### Finding the pressure at which Si (diamond) reaches a target density

Using PBE in VASP, we look for the pressure that brings the density of Si (diamond) to 2.331 g/cm³, within 0.009 g/cm³. Now, runs can be done at 0, 2, 4, 6 and 8 GPa, but not at any other setting.

We start at 4 GPa, which gives 2.377 g/cm³. What we have so far is too high. Physics helps here: pressure raises the density. Following that, the next setting is 2 GPa, and it gives 2.331 g/cm³. That is close enough, and with two runs made the search is finished.